### Finding the pressure that gives Ba2LaTaO6 (C2/m) a chosen band gap

The target is a band gap of 10.223 eV for Ba2LaTaO6 (C2/m), with a tolerance of 0.005 eV. Runs with ωB97X in VASP 6.6.1 are made at different values of the pressure until it is met. All calculations start from structures that had been relaxed with HSE06. The accessible settings are limited to 0, 2.5, 5 and 10 GPa.

A first run at 10 GPa gives 10.322 eV.

The first run used an extreme setting, and its value was too high. Only settings on one side therefore remain. The next run uses 5 GPa. It gives 10.285 eV.

The value moved toward the target but did not reach it. A run further along, at 2.5 GPa, gives 10.257 eV.

A linear estimate based on the two most recent runs gives about -0.5 GPa. The nearest setting available is 0 GPa, and the result there is 10.222 eV.

The target of 10.223 eV is thus met within the tolerance. The search ends after four runs.